Selecting from films that contain yttrium by ionisation energy

Target ionisation energy 4.8 eV, tolerance 0.2 eV, among 11 films that contain yttrium. Calculations one candidate at a time, LDA in Quantum ESPRESSO. Known band gap per candidate, taken from previous calculations:

<table>
<tr><th>candidate</th><th>crystal structure</th><th>film</th><th>band gap (eV)</th></tr>
<tr><td>Y2Ga5In3N10(11-20)</td><td>–</td><td>8 Å, Y at the surface</td><td>1.243</td></tr>
<tr><td>Y2Ni2SiTe(11-20)</td><td>R3m</td><td>8.6 Å</td><td>0.173</td></tr>
<tr><td>LaYO3(11-20)</td><td>P-3m1</td><td>7.5 Å</td><td>2.747</td></tr>
<tr><td>YScAlN3(11-20)</td><td>P3m1</td><td>4.7 Å</td><td>0.579</td></tr>
<tr><td>YAlO3(11-20)</td><td>P3m1</td><td>8.3 Å</td><td>2.336</td></tr>
<tr><td>YSc5N6(100)</td><td>C2/m</td><td>9.6 Å</td><td>0.231</td></tr>
<tr><td>YClO(101)</td><td>P4/nmm</td><td>6.6 Å</td><td>4.303</td></tr>
<tr><td>NaYF4(11-20)</td><td>–</td><td>8 Å, Y at the surface</td><td>6.112</td></tr>
<tr><td>YAgSe2(11-20)</td><td>P3m1</td><td>6.2 Å</td><td>1.185</td></tr>
<tr><td>Na2YTlF8(11-20)</td><td>–</td><td>8 Å, Tl at the surface</td><td>3.454</td></tr>
<tr><td>NaYAsBr(11-20)</td><td>R3m</td><td>16.5 Å</td><td>1.459</td></tr>
</table>

Earlier results for films that contain yttrium show that a larger band gap mostly goes with a higher ionisation energy. This guides the choice of the next candidate.

For Na2YTlF8(11-20), calculated first, the result is 8.1 eV.

A smaller band gap should lower the result. Candidate Y2Ni2SiTe(11-20) (0.173 eV) gives 3.5 eV.

From a linear estimate the target lies at a band gap of about 1.100 eV. YAgSe2(11-20), with 1.185 eV, comes nearest of those left and gives 5.2 eV.

The result is too high. The next candidate is YScAlN3(11-20), with a smaller band gap of 0.579 eV. It gives 3.7 eV.

No crystal found. The results and the search rule place the band gap of the wanted crystal between 0.579 eV and 1.185 eV. None of the remaining untried candidates lies in that interval. Nearest value: 5.2 eV, for YAgSe2(11-20).